# Biaxial strain in the (001) plane as a route to a target density in Cu4O3 (I4_1/amd)

For Cu4O3 (I4_1/amd), we seek the biaxial strain in the (001) plane at which the density comes to 5.92 g/cm³ within 0.02 g/cm³, using PET-OMat-S calculations in UPET 0.3.1. Calculations are available only at -4.5, -3, -1.5 and 0 %, so the answer must be chosen from these settings.

Starting at 0 % gives 5.86 g/cm³. The value so far is too low. Since stretching a crystal usually lowers its density, the next run uses -1.5 %, which gives 5.95 g/cm³. Between the neighbouring settings -1.5 % and 0 % the result crosses 5.92 g/cm³, but no available setting lands within the tolerance. The closest is -1.5 %, at 5.95 g/cm³. A linear estimate puts the crossing at about -1.0 %.